Runs with PBEsol in Quantum ESPRESSO are used to locate the pressure at which the minimum direct gap of Al3GaB2N6 (P3m1) equals 3.724 eV, within 0.010 eV. The calculations can be done at 0, 2.5, 5 and 10 GPa and at no other settings.

Run 1, at 0 GPa, gives 3.619 eV. The starting setting was the end of the available range, and its value was too low. The search can move in one direction only. Next: 5 GPa, giving 3.765 eV.

A linear estimate gives about 3.6 GPa. Run at 2.5 GPa, nearest possible: 3.694 eV. The target 3.724 eV falls between the results of the neighbouring settings 2.5 GPa and 5 GPa. Neither is within tolerance. Best available: 2.5 GPa, 3.694 eV. By linear interpolation the target would be reached near 3.6 GPa.

Below is a list of each run from first to last.

\begin{tabular}{lr}
\hline
pressure (GPa) & minimum direct gap (eV) \\
\hline
0 & 3.619 \\
5 & 3.765 \\
2.5 & 3.694 \\
\hline
\end{tabular}